This search covers 13 crystals that contain germanium. The aim is a Debye temperature of 325.71 K, within 10.00 K, calculated with GFN1-xTB in tblite 0.8.0, one crystal after another. For each candidate, the volume per atom is already known from earlier calculations. The table collects these values.

```
candidate           volume per atom (Å³)
SiGe (P-3m1)                        23.1
Si3Ge5SnPb (P1)                     25.4
Si2GeC (P-4m2)                      16.3
SiGe3Sn2 (Cmc2_1)                   26.1
Ge7Sn (Cm)                          25.2
SiGe (zinc blende)                  23.1
SiGe6Pb (Amm2)                      26.0
Si5Ge3Sn2 (R3m)                     24.6
Si5Ge6Sn (Pmm2)                     23.8
Si9Ge2Sn (Fmm2)                     24.2
Si3Ge3PbC (P3m1)                    21.6
HfSi4GeN8 (P1)                      11.3
GeSnC14 (Amm2)                       7.2
```

Earlier results for crystals that contain germanium show that those with a larger volume per atom mostly have a lower Debye temperature. This guides the choice of candidates.

Ge7Sn goes first, with a Debye temperature of 269.80 K. Since the value is too low, we try Si5Ge6Sn, which has a smaller volume per atom (23.8 Å³). Result: 345.06 K. Linear estimate: a volume per atom of about 24.2 Å³. Nearest remaining candidate: Si9Ge2Sn (24.2 Å³). Result: 367.23 K. Against expectation, Si9Ge2Sn takes us further from the target. Clearly the volume per atom is not the only factor. We carry on. Since the value is too high, we try Si5Ge3Sn2, which has a larger volume per atom (24.6 Å³). Result: 317.64 K. The result meets the target of 325.71 K, so this crystal is the answer.